At which pressure does the minimum direct gap of Lu2YScO6 (R32) reach 5.10 eV, within 0.01 eV? Calculations with HSE06 in VASP are used to answer this question. The crystal structures used here had previously been relaxed with PBEsol. Calculations are available only at the following settings: 0, 3, 6 and 12 GPa.

The search begins at 6 GPa, where the result is 5.18 eV. This is too high, and a single run does not show which way to go, so a second run is made at 0 GPa. It gives 5.10 eV. This meets the target within the tolerance, and two runs were needed in all.